Worked exercise: from a list of 14 crystals that contain oxygen, identify one with a band gap of 6.43 eV, give or take 0.20 eV. The calculations use r2SCAN+rVV10 in the unnamed plane-wave code and are done one by one.

The table lists the candidates together with their mean atomic masses, which are already known.

| candidate | structure | mean atomic mass (u) |
|---|---|---|
| SnO | P4/nmm | 67.4 |
| SrTiO3 | I4/mcm | 36.7 |
| CeO2 | CdI2 type | 57.4 |
| LuAsO4 | I4_1/amd | 52.3 |
| Al2O3 | R-3 | 20.4 |
| BeO | wurtzite | 12.5 |
| SrSnO3 | Pm-3m | 50.9 |
| AgNO3 | R3m | 34.0 |
| TiO2 | P2_1/c | 26.6 |
| K2O | antifluorite | 31.4 |
| MgO | CsCl type | 20.2 |
| PbTiO3 | cubic perovskite | 60.6 |
| WO3 | P6/mmm | 58.0 |
| CaO | rock salt | 28.0 |

Previous results for crystals that contain oxygen suggest that a higher mean atomic mass generally accompanies a smaller band gap. The choice of candidate is guided by this. Starting with K2O, the calculation gives 2.22 eV. To bring the value up, we move to BeO, whose mean atomic mass of 12.5 u is lower. Its result is 8.54 eV. A linear estimate from the last two results points to a mean atomic mass of roughly 18.8 u. Among those not yet tried, MgO lies nearest with 20.2 u, and we obtain 3.52 eV. Taking the results so far together with the rule that has guided the search, the crystal we are looking for should have a mean atomic mass between 12.5 u and 20.2 u. None of the candidates not yet tried falls within that range, so the search ends here. The closest result was that of BeO, at 8.54 eV.